### Matching a target formation energy within crystals that contain titanium

To find a crystal among 12 crystals that contain titanium with a formation energy of −0.7368 eV/atom to within 0.1000 eV/atom, sequential MACE-MPA-0 calculations were carried out in MACE 0.3.16. The mean nearest-neighbour distance of each candidate, known from earlier calculations, is listed below.

| candidate | structure | mean nearest-neighbour distance (Å) |
|---|---|---|
| Ti5Al2C3 | R-3m | 2.255 |
| TiNb4VN6 | P3m1 | 2.151 |
| TiSiSn2O8 | Pm | 1.927 |
| ScTiO3 | R-3c | 2.025 |
| LaSc2TiO6 | R32 | 2.026 |
| KLaTiO4 | P4/nmm | 2.128 |
| Zr2TiSiO8 | C2/m | 1.896 |
| SrCaZrTiO6 | P4_2/m | 2.106 |
| TiNiSi4 | P4/mmm | 2.399 |
| TiTaB2 | R-3m | 2.273 |
| Ti2Pb2P3Cl3 | P-6m2 | 2.628 |
| TiTaSi2 | Cmmm | 2.584 |

Candidates were chosen according to earlier findings for crystals that contain titanium, in which a larger mean nearest-neighbour distance mostly accompanied a higher formation energy.

1. The first candidate was KLaTiO4, with a calculated formation energy of −3.1537 eV/atom.
2. To raise the result, we selected TiTaSi2, whose mean nearest-neighbour distance of 2.584 Å was larger, and obtained −0.3844 eV/atom.
3. To lower the result, we selected TiTaB2, whose mean nearest-neighbour distance of 2.273 Å was smaller, and obtained −0.5339 eV/atom.
4. The result exceeded the target, so a candidate with a smaller mean nearest-neighbour distance was calculated next. For Ti5Al2C3, with 2.255 Å, the result was −0.7869 eV/atom.

This crystal was therefore identified as the one sought, and the search ended after four runs.